**The biaxial strain in the (100) plane required for a target in-plane stress of AlCuGeSe4 (I-4)**

Calculations with PBEsol in GPAW 26.7.0 are used to find the biaxial strain in the (100) plane that brings the in-plane stress of AlCuGeSe4 (I-4) to −1.531 GPa, within 0.100 GPa. Calculations are available only at the following settings: -2, -1, +1 and +2 %.

The search begins at −1 %, with a result of −0.704 GPa. Because more stretching needs more tensile stress and the value so far is too high, −2 % is the setting to try next. It gives −1.472 GPa. The value falls inside the tolerance around the target, −1.531 GPa, and the search ends.